**Which of the crystals that contain caesium has the wanted maximum zone-centre phonon frequency without LO shift?**

Here the question is which of 15 crystals that contain caesium has a maximum zone-centre phonon frequency without LO shift of 548.9 cm⁻¹, within 20.0 cm⁻¹. To answer it, I calculate the maximum zone-centre phonon frequency without LO shift with PBE in the unnamed code, one crystal at a time. The following table lists the volume per atom for every candidate, as known from earlier calculations.

```
candidate            structure  volume per atom (Å³)
CsInWMoO8                 P3m1                  21.6
Cs2LiYCl6                Fm-3m                  29.9
Cs2Ge2I3Cl3              P-4m2                  37.7
CsLiAuCl3                 Ama2                  31.4
CsSnBr3       cubic perovskite                  41.3
Cs3La3Si2Cl4                Cc                  39.2
Cs2ZrI2F4               P4/mmm                  29.3
CsAuI3                  I4/mmm                  44.9
CsGaBrF2                  Imm2                  30.4
Cs2RbI3                 I4/mmm                  58.1
CsF                  rock salt                  28.6
CsK5S6                    Amm2                  33.1
Cs2InCuI6                Fm-3m                  40.9
Cs2PtF6                  P-3m1                  20.4
Cs2YAgF6                 Fm-3m                  20.7
```

I choose the next candidate using a trend from earlier results: in crystals that contain caesium, a larger volume per atom mostly comes with a lower maximum zone-centre phonon frequency without LO shift.

For Cs2InCuI6, the first crystal I calculate, the result is 111.3 cm⁻¹. The value falls short of the target, so I move to CsInWMoO8, whose volume per atom of 21.6 Å³ is smaller. The calculation gives 975.0 cm⁻¹. The linear estimate from the last two results is a volume per atom of about 31.1 Å³. Among the remaining crystals, CsLiAuCl3 with 31.4 Å³ is nearest, and its result is 437.8 cm⁻¹. Fitting a straight line through the two latest results, I estimate a volume per atom of about 29.4 Å³. No remaining crystal is closer than Cs2ZrI2F4, with 29.3 Å³, which gives 535.9 cm⁻¹. This crystal meets the requirement, so no further candidates need to be checked.